Screening crystals with the rock-salt structure by effective electron mass

We look for a crystal among 8 crystals with the rock-salt structure whose effective electron mass is 0.461 mₑ, within 0.010 mₑ. The effective electron mass is calculated with WC, using Elk 10.4.9, for one candidate after the other. For the structure relaxation, PBEsol was used, which is not the method behind the values shown here.

For each candidate we already have the band gap from previous calculations:

| candidate | band gap (eV) |
|---|---|
| LiF | 9.1 |
| PbTe | 0.6 |
| LiCl | 6.3 |
| BaSe | 1.9 |
| AgBr | 0.5 |
| SrTe | 1.6 |
| CaS | 2.2 |
| RbF | 5.7 |

We can narrow the search with a trend seen in earlier results for crystals with the rock-salt structure: those with a larger band gap mostly also have a larger effective electron mass.

A first calculation for CaS gives 0.396 mₑ. Too low. The next choice is RbF, with a larger band gap of 5.7 eV, and it yields 0.468 mₑ. This crystal is the one we were looking for, so the search ends after two runs.